Task: among 11 crystals of space group Pm, locate one whose volume per atom lies within 0.600 Å³ of 14.306 Å³. Each candidate gets its own MACE-MPA-0 calculation in MACE 0.3.16. Known beforehand for all candidates, the mean atomic mass is:

| candidate | mean atomic mass (u) |
|---|---|
| Si3Ge | 39 |
| AlGa7Sb2As6 | 76 |
| CoPd6PtSi8 | 70 |
| HfTiSiGeO8 | 38 |
| GaB2AsN4 | 28 |
| Ta4NbCr3C4 | 85 |
| TiV2WO8 | 38 |
| V3Mn3Si2 | 47 |
| SiGeSn2O8 | 39 |
| Ga4Te2SeS | 81 |
| Ni3PtGe4 | 83 |

Earlier results for crystals of space group Pm show that those with a higher mean atomic mass mostly have a larger volume per atom. This guides the choice of candidates.

V3Mn3Si2 goes first, with a volume per atom of 11.895 Å³.

That is too low, so we move to a crystal with a higher mean atomic mass: CoPd6PtSi8, at 70 u. It gives 14.389 Å³.

That matches 14.306 Å³, and the search ends with this crystal after two runs.